# Searching crystals of space group Amm2 for a given transverse speed of sound

Question: which of 16 crystals of space group Amm2 has a transverse speed of sound of 3.3 km/s, within 0.1 km/s? We calculate the transverse speed of sound with SevenNet-0 in SevenNet, one candidate at a time.

Here is the mean nearest-neighbour distance of each candidate, known from earlier calculations:

```
candidate,mean nearest-neighbour distance (Å)
Ba2NbInO6,2.17
MnFe2Ni3B6,1.95
Ti4Ga2Fe5Co,2.49
MgZnSi4O10,1.75
Ba2NbFeO6,2.16
NbW4MoSi8Ge4,2.63
FeCoB2,1.96
CoIr3Ru2,2.65
VMnAlB2,2.02
Ta2NbP3,2.54
Ga3InSb4,2.72
MgZnSn4O10,2.04
K2CuAuO4,2.08
TaNbWP3,2.49
ZrHfTi6N8,2.14
MgZnGe4O10,1.89
```

For crystals of space group Amm2, earlier results point one way: a larger mean nearest-neighbour distance mostly comes with a lower transverse speed of sound. The choice of candidate follows this.

We start with Ti4Ga2Fe5Co, which gives 2.6 km/s.

Too low, so we go to a smaller mean nearest-neighbour distance: Ba2NbInO6 (2.17 Å), which gives 2.9 km/s.

The value falls short. A smaller mean nearest-neighbour distance should help, so VMnAlB2, at 2.02 Å. It gives 3.3 km/s.

This is the crystal that was sought, with a value matching 3.3 km/s.